Identification of a crystal with a specified minimum direct gap among films with (100) faces

It is asked which of 8 films with (100) faces has a minimum direct gap of 0.876 eV, within 0.100 eV. The minimum direct gap is calculated with optB88-vdW in CP2K for one candidate at a time. For each candidate, the mean nearest-neighbour distance has already been calculated. The values are given below.

| candidate | crystal structure | film | mean nearest-neighbour distance (Å) |
|---|---|---|---|
| ZrO2(100) | P4_2/nmc | 8.9 Å | 2.074 |
| TiO2(100) | I4_1/amd | 3.8 Å | 1.845 |
| NaBF4(100) | Cmcm | 3.4 Å | 1.564 |
| HfSnO4(100) | Cmmm | 10.2 Å | 2.035 |
| RbAuI3(100) | C2/m | 11.7 Å | 2.904 |
| SrS3(100) | Aea2 | 16.9 Å | 2.337 |
| Sc2GeTe2Se2(100) | Imm2 | 8.5 Å | 2.687 |
| HfNF(100) | Pmn2_1 | 8.3 Å | 2.017 |

Among films with (100) faces, earlier results indicate that the minimum direct gap is mostly smaller where the mean nearest-neighbour distance is larger. The candidates are selected with this in mind.

As the first candidate, TiO2(100) is taken. Its minimum direct gap comes out as 3.030 eV. Since the value exceeds the target, a candidate with a larger mean nearest-neighbour distance is chosen, namely SrS3(100) (2.337 Å). The calculation yields 0.930 eV. With this, the crystal that was sought has been found.